The mean nearest-neighbour distance of crystals that contain sulfur and the search for a target value

In this section I try to find which of 13 crystals that contain sulfur has a mean nearest-neighbour distance of 2.71 Å to within 0.02 Å, calculating the mean nearest-neighbour distance of one candidate after another with PBE in Quantum ESPRESSO.

Since the mean atomic mass is already available for every candidate, it is given in the following table.

| candidate | structure | mean atomic mass (u) |
|---|---|---|
| Zn4P2S | P4/mmm | 50.8 |
| MgPb2SeS2 | Immm | 97.0 |
| LaYNi2S6 | P4/mmm | 53.8 |
| Sn4Se5S3 | Cm | 80.5 |
| ZnS | rock salt | 48.7 |
| CaRhSO2 | P4/mmm | 41.4 |
| AlGa2InS6 | Cm | 47.4 |
| CaFeSO | Cmc2_1 | 36.0 |
| Ge4Te2SeS | Pmm2 | 82.1 |
| Ca2SnS4 | Ama2 | 46.7 |
| TaNbS5 | Pmn2_1 | 62.0 |
| Zn2Cd2SiGeS8 | C2/m | 50.9 |
| GeS | rock salt | 52.3 |

For crystals that contain sulfur, earlier results indicate that a higher mean atomic mass usually goes together with a larger mean nearest-neighbour distance. This helped in deciding which candidate to try.

I started with TaNbS5, and its mean nearest-neighbour distance comes out as 2.27 Å. The value is below the target, so the search moves to a candidate with a higher mean atomic mass. This is MgPb2SeS2, whose mean atomic mass is 97.0 u, and it gives 2.83 Å. As this is too high, a crystal with a lower mean atomic mass was needed, so Ge4Te2SeS (mean atomic mass of 82.1 u) came next and gave 2.70 Å. This meets the target of 2.71 Å within the tolerance, so the search ends with this crystal after three runs.